We're looking through 11 crystals that contain magnesium for a minimum direct gap of 1.33 eV, with a tolerance of 0.20 eV. The minimum direct gap of each candidate is calculated with WC in SIESTA as we go. Just so it's clear where the structures come from, they had been relaxed with PBEsol beforehand, not with the method used for these values.

What we have to start with is the mean atomic mass of each one:

```
candidate  structure  mean atomic mass (u)
MgGa2O4       spinel                  32.5
MgSiN2        Pna2_1                  20.1
Mg2SiO4       spinel                  20.1
Mg3B2O6         Pnnm                  17.3
Sr2MgWO6       Fm-3m                  47.9
MgHfAl2O6      I-42m                  35.3
Mg2CdO3         P3m1                  34.8
Mg6SbPN2      P4/mmm                  32.7
MgTaNbO6     P-42_1m                  43.8
MgZnCdO3      Cmc2_1                  41.7
MgCdSeS          R3m                  61.9
```

Because earlier results for crystals that contain magnesium show a higher mean atomic mass mostly paired with a smaller minimum direct gap, the mean atomic mass guides which candidate to try.

First up is Mg2CdO3, at 0.31 eV. Below the target. Next is MgGa2O4, whose mean atomic mass is lower at 32.5 u, giving 3.24 eV. The value is too high. A crystal with a higher mean atomic mass is taken next, Mg6SbPN2 (32.7 u), and gives 1.30 eV. This is the crystal that meets 1.33 eV, and we stop.